The question is which of 13 crystals that contain indium has a Young's modulus of 386.00 GPa, to within 8.00 GPa. To answer it, we calculate the Young's modulus candidate by candidate, using PBEsol in VASP 6.6.1.

Here is the mean nearest-neighbour distance for each candidate, as found in earlier calculations:

| candidate | structure | mean nearest-neighbour distance (Å) |
|---|---|---|
| Na3YIn2S6 | C2/m | 2.6967 |
| Y4In3Cu | Im-3m | 3.1669 |
| Y2InN3 | P-3m1 | 2.3839 |
| InTe | I4/mcm | 3.0000 |
| In2S3 | Cc | 2.4570 |
| LiIn2Ir | Heusler | 2.7914 |
| YIn4N5 | I4/m | 2.2806 |
| Ga4In3P7 | R3m | 2.3993 |
| Ti3InC | Pm-3m | 2.2738 |
| Ga3InP4 | P-4m2 | 2.3840 |
| Y3Mg2In | P-3m1 | 3.1818 |
| Al2GaInS6 | R3 | 2.4004 |
| InB3N4 | P-43m | 1.7048 |

Earlier results tell us something useful about crystals that contain indium: when the mean nearest-neighbour distance is larger, the Young's modulus is mostly lower. This guides which candidate we pick.

First we calculate In2S3 and get a Young's modulus of 32.88 GPa. That is too low, so next we try a crystal with a smaller mean nearest-neighbour distance: Ti3InC, whose mean nearest-neighbour distance is 2.2738 Å. It gives 247.80 GPa. The value is below the target. We move to a smaller mean nearest-neighbour distance and pick InB3N4, with 1.7048 Å, which gives 383.49 GPa. This crystal matches the target of 386.00 GPa, so we are done after three runs.